At what biaxial strain in the (0001) plane does Al4CoNi3 (R-3m) reach a density of 5.822 g/cm³, within 0.020 g/cm³? To find out, I run calculations with CHGNet 0.3.0 in the chgnet package. For reference, the settings that can be run are -1.5, 0, +1.5 and +3 %. Values in between cannot be computed directly.

The run at 0 % comes out at 5.976 g/cm³. So far the result is too high. It is known that stretching a crystal usually lowers its density. That points to +1.5 % as the next setting, and it gives 5.886 g/cm³. Linearly, the last two runs point to about +2.6 %. The run at +3 %, as close as the settings allow, gives 5.780 g/cm³. The target of 5.822 g/cm³ sits between the results for +1.5 % and +3 %, two neighbouring settings, and neither result is close enough. So the search stops here without a match. The closest run is +3 %, which gives 5.780 g/cm³. A straight line between the two results would cross the target at about +2.4 %.